AM05 calculations in SIESTA are used to find the strain along [001] under uniaxial stress that gives ScAlInN3 (Imm2) a minimum direct gap of 1.88 eV. A result within 0.01 eV counts as a match. The crystal structures had been relaxed with PBEsol before these calculations. Runs are available only at 0, +0.8, +1.6 and +2.4 %.

First run: 2.06 eV at 0 %. The first run sat at the edge of the available settings. It came out too high. Settings on only one side are left to try. The run with +0.8 % gives 1.99 eV. A straight line through the last two runs reaches the target at about +2.06 %. The nearest available setting is +2.4 %. It gives 1.85 eV. The results at +0.8 % and +2.4 % bracket the target. +1.6 % lies between them and is tried next. The result is 1.92 eV. The target of 1.88 eV is bracketed by +1.6 % and +2.4 %. These are adjacent settings. Neither result lies within the tolerance. +2.4 % gives the closest value, 1.85 eV. On a straight line between the two, the target is reached at about +2.06 %.